In this example we had 10 crystals that contain tantalum and wanted to find one with a density of states near the Fermi level of 0.88 states/eV per atom, within 0.03 states/eV per atom. We calculated the density of states near the Fermi level with PBEsol in CP2K, one candidate at a time. Before these calculations, the crystal structures had been relaxed with r2SCAN. For every candidate, the mean atomic mass was known in advance. It is given in the table below.

```
candidate,structure,mean atomic mass (u)
HfTa2Si6,C222,78.8
Ta2RuN3,P-6,84.2
Ta2NbCN2,Amm2,82.5
TaCoIrRu,Pmmm,133.3
Ta5W3,Cmm2,182.0
TaNbSi2,R-3m,82.5
ScTaC2,Pmmn,62.5
Ta2Ni3,P4/nmm,107.6
TiTa2V2C5,I4/mmm,57.2
Ta2N,P-31m,125.3
```

We used a trend seen in earlier results for crystals that contain tantalum: those with a higher mean atomic mass mostly had a higher density of states near the Fermi level. This guided which candidate we picked.

We began with TaNbSi2 and obtained a density of states near the Fermi level of 0.63 states/eV per atom.

We were below the target. Following the rule of thumb, we tried Ta2N, whose mean atomic mass of 125.3 u is higher. The result was 0.34 states/eV per atom.

Against the rule of thumb, Ta2N took us further from the target. This showed that the mean atomic mass alone did not decide the result, and the search went on. We were below the target. Following the rule of thumb, we tried Ta5W3, whose mean atomic mass of 182.0 u is higher. The result was 0.87 states/eV per atom.

Its result fell within the tolerance of the target, and we ended the search after three runs.